The aim is the biaxial strain in the (001) plane giving Co (fcc) a volume per atom of 11.02 Å³, within 0.02 Å³, found by PBE calculations in Quantum ESPRESSO 7.5. The computed data cover only the settings -2.4, -1.2, 0, +1.2 and +2.4 %.

A first calculation at 0 % yields 10.91 Å³. The value so far is too low. Since stretching a crystal usually gives it more volume, the next run uses +1.2 %, which gives 11.01 Å³. This meets the target within the tolerance and concludes the search.